The aim is the pressure that brings the density of Si2GeC (Pm) to 3.86 g/cm³ within 0.01 g/cm³. The calculations use PBEsol in VASP 6.6.1. Calculations are available only at 0, 1.5, 3 and 4.5 GPa.

At 0 GPa, the first calculation yields 3.82 g/cm³. The value so far is too low. Since pressure raises the density, the next run used 1.5 GPa, which gave 3.86 g/cm³. With 3.86 g/cm³ at 1.5 GPa, the target is met after two runs.